## Matching a required mean nearest-neighbour distance within a set of crystals of space group P3m1

The task was to find which of 14 crystals of space group P3m1 has a mean nearest-neighbour distance of 2.154 Å, within 0.030 Å. The mean nearest-neighbour distance was calculated for one candidate at a time with r2SCAN in the unnamed code.

The table below gives the known mean atomic mass for every candidate.

| candidate | mean atomic mass (u) |
|---|---|
| TiTaCN | 63.71 |
| Si3Ge4Sn | 61.69 |
| YSc3Ga2N6 | 37.27 |
| CuAgI2 | 106.30 |
| ZnBeTeSe | 70.24 |
| MgCdSeS | 61.94 |
| Si4SnC3 | 33.39 |
| MgGeSbN | 58.18 |
| NbSi5C6 | 25.45 |
| GaIn3AsN3 | 66.39 |
| SiGe4Sn | 72.89 |
| GaAuPdSb | 123.72 |
| Hg4TeSe3 | 145.86 |
| AlB2SbP2 | 38.72 |

Previous results for crystals of space group P3m1 had shown that a higher mean atomic mass was mostly accompanied by a larger mean nearest-neighbour distance, and the next pick was based on this.

The first candidate was Hg4TeSe3, with a mean nearest-neighbour distance of 2.698 Å.

To bring the value down, a lower mean atomic mass was needed. SiGe4Sn, at 72.89 u, was calculated and returned 2.462 Å.

Since the value exceeded the target, Si4SnC3 was chosen for its lower mean atomic mass of 33.39 u. The result was 1.955 Å.

The last two results, joined by a straight line, indicated a mean atomic mass of roughly 48.89 u. The next candidate was MgGeSbN (58.18 u), giving 2.121 Å.

Drawing a straight line through the last two points gave a mean atomic mass of about 63.11 u. TiTaCN, with 63.71 u, was nearest among those left and yielded 2.163 Å.

The result met the target of 2.154 Å within the tolerance, so this was the crystal being sought.